This part looks for a crystal among 13 crystals of space group P2/m whose volume per atom is 13.6 Å³, with a tolerance of 0.3 Å³. Candidates are calculated one after the other with EAM, using LAMMPS 22 Jul 2025.

The mean atomic mass of each candidate is already known and is listed in the table below.

| candidate | mean atomic mass (u) |
|---|---|
| FeNiPt2 | 126 |
| TaW7 | 183 |
| FeCoPd2 | 82 |
| FeNi | 57 |
| Ni2Cu3Au3 | 112 |
| TiTa7 | 164 |
| Co3Ni4Ag | 65 |
| TaW6Mo | 172 |
| Ta5W | 181 |
| TaW | 182 |
| FeCo3Ni4 | 58 |
| WMo | 140 |
| Ti3Al2Cu | 44 |

The choice of candidates was guided by a trend seen in earlier results for crystals of space group P2/m: those with a higher mean atomic mass mostly have a larger volume per atom. Starting with TaW6Mo, the volume per atom comes out as 16.1 Å³. The value is too high. The next choice is therefore Ni2Cu3Au3, which has a lower mean atomic mass of 112 u, and its result is 13.6 Å³. The result is within the tolerance, which means this crystal is the answer, found after two runs.